## Matching a required electronic permittivity within a set of crystals of space group P4/mmm

This search looked for a crystal among 14 crystals of space group P4/mmm whose electronic permittivity was 3.296 to within 0.080. Each candidate was calculated separately with PBEsol in Quantum ESPRESSO.

For each candidate, band gap was available from earlier calculations and is shown here.

```
candidate   band gap (eV)
SrPbF4                4.2
CsTlF2                2.9
YHF2                  3.9
NaAgF2                0.3
MgCdF4                3.8
K2AlF5                6.6
SrLi4Se2I2            2.0
Cs2BrCl               4.7
CaMgF4                6.2
K2PdF4                1.3
BaLi4Se2I2            1.3
CaLi4Se2I2            2.3
Li4SeS                2.8
LiAgCl2               1.2
```

For crystals of space group P4/mmm, earlier results indicated that electronic permittivity mostly fell as band gap rose, with a larger band gap giving a lower electronic permittivity. Candidates were chosen accordingly. The search began with CaMgF4, whose electronic permittivity came out as 2.267. To bring the value up toward the target, MgCdF4 was taken next for its smaller band gap of 3.8 eV. The result was 2.536. The value was too low. The search moved to a smaller band gap with SrLi4Se2I2 (2.0 eV), which gave 4.097. The last two results, joined by a straight line, suggested a band gap of about 2.9 eV. The next run was therefore for CsTlF2, at 2.9 eV, and gave 3.260. This crystal was within the tolerance of the target, and the search ended after four runs.